For Zr10AlSnPb6 (P-31m), which strain along [11-20] under uniaxial stress gives a density of 9.16 g/cm³, within 0.01 g/cm³? Each run is a MACE-MPA-0 calculation in MACE 0.3.16. The set of possible settings is fixed. It consists of 0, +0.75, +1.5 and +2.25 %.

First run: 0 %, giving 9.25 g/cm³. Because stretching a crystal usually lowers its density and the current value is too high, the next setting to try is +0.75 %. This yields 9.22 g/cm³. The last two runs define a straight line. It hits the target near +2.25 %. The run at +2.25 %, the nearest setting, gives 9.16 g/cm³. The result is close enough to the target 9.16 g/cm³. No further run is needed.